To find the biaxial strain in its plane that brings the maximum zone-centre phonon frequency without LO shift of ZrSeS (single layer) to 312 cm⁻¹, within a tolerance of 1 cm⁻¹, a sequence of LDA calculations was run with SIESTA. Calculations are available only at 0, +1, +2 and +3 %, so the answer has to be drawn from these settings.

At +1 %, the initial calculation yields 319 cm⁻¹. This value is too high, and since a single run cannot show which direction to take, a second run is made at 0 %, giving 326 cm⁻¹. Drawing a straight line through the last two points suggests roughly +2.0 %, so the run is made at the nearest setting, +2 %, which yields 312 cm⁻¹. This lies within the tolerance, and the search ended there.